# Density of AlInSbP (Pmm2) as a function of pressure

For AlInSbP (Pmm2), we searched for the pressure at which the density equals 5.773 g/cm³ to within 0.008 g/cm³, using PBEsol as implemented in GPAW. Runs could be performed only at 0, 0.5, 1, 1.5 and 2 GPa.

The first run, at 0.5 GPa, gives 5.727 g/cm³. Our value is too low. We know that pressure raises the density, so the next setting to try is 1.5 GPa, and it yields 5.807 g/cm³. A straight line through the last two runs reaches the target at about 1.07 GPa. The nearest available setting is 1 GPa, which gives 5.768 g/cm³. This value is close enough to the target of 5.773 g/cm³, and no further runs are needed.